**Searching crystals of space group Amm2 for a given mean nearest-neighbour distance**

Which of the 9 crystals of space group Amm2 has a mean nearest-neighbour distance of 2.434 Å, give or take 0.020 Å? I checked one candidate at a time with MACE-MPA-0 calculations in MACE. For guidance I had the mean atomic mass of all candidates already, as in this table.

```
candidate   mean atomic mass (u)
Sr4In2PN                   78.14
Al4As3P                    45.46
GaFe4Os2Sn                 99.03
Ba3CaZn2N4                 63.89
PdRu3Si4                   65.25
KInCu2O4                   43.13
NaLaHf2O6                  61.49
Ga3BP3N                    40.86
LiCu3O8                    27.13
```

To choose, I relied on what earlier results show for crystals of space group Amm2: where the mean atomic mass is higher, the mean nearest-neighbour distance is mostly larger too.

Ba3CaZn2N4 came first and gave 2.128 Å. That is too low, so the next candidate needed a higher mean atomic mass: Sr4In2PN, with 78.14 u. It gave 2.852 Å. A straight line through the last two results puts the target at a mean atomic mass of about 69.91 u. Of the candidates left, PdRu3Si4 comes nearest (65.25 u), and it gave 2.440 Å. That puts it within the tolerance, so I stopped the search with this crystal.